## A search among crystals of space group Imma for a chosen density

The task is to identify, from 13 crystals of space group Imma, a crystal whose density equals 10.66 g/cm³ within 0.30 g/cm³. I proceed candidate by candidate, calculating the density with SevenNet-0 in SevenNet. To guide the search, I use the mean atomic mass, which is known for all candidates and given below.

| candidate | mean atomic mass (u) |
|---|---|
| V2AlO4 | 28 |
| SrPtRu | 128 |
| InGaZnO4 | 45 |
| TiCrCuS4 | 42 |
| PtSnS4 | 74 |
| HfMnW | 139 |
| ZnGeSnO4 | 46 |
| TiTaAl4 | 56 |
| TaNbC2 | 74 |
| ScAlO3 | 24 |
| AlFe2O4 | 29 |
| WMoSi4 | 65 |
| MnCo2Sn3 | 88 |

My choice is guided by earlier results for crystals of space group Imma, in which those with a higher mean atomic mass mostly also show a higher density.

1. The search starts with TiCrCuS4. Its density is 3.92 g/cm³.
2. The result is below the target. Moving to a higher mean atomic mass, I took SrPtRu, at 128 u, which gives 10.67 g/cm³.

The search is over: this is the crystal that meets the target of 10.66 g/cm³.